The aim of this part of the work was to locate the biaxial strain in the (001) plane for which the basal-plane product of resistivity and mean free path of Ti2Cd (I4/mmm) equals 17.595 ×10⁻¹⁶ Ω m² within a tolerance of 0.200 ×10⁻¹⁶ Ω m². The calculations were carried out with r2SCAN in the unnamed code. Since runs are possible only at -0.8, 0, +0.8 and +1.6 %, the answer is restricted to these values.

At 0 %, the initial run gives 16.055 ×10⁻¹⁶ Ω m².

With the value below the target and only one run available, we probed the dependence with a calculation at +1.6 %, which gives 18.336 ×10⁻¹⁶ Ω m².

Drawing a straight line through the last two points suggests that the target is reached at roughly +1.08 %. At the nearest available setting, +0.8 %, the calculation yields 17.550 ×10⁻¹⁶ Ω m².

At +0.8 %, the value of 17.550 ×10⁻¹⁶ Ω m² meets the target of 17.595 ×10⁻¹⁶ Ω m², after three runs in total.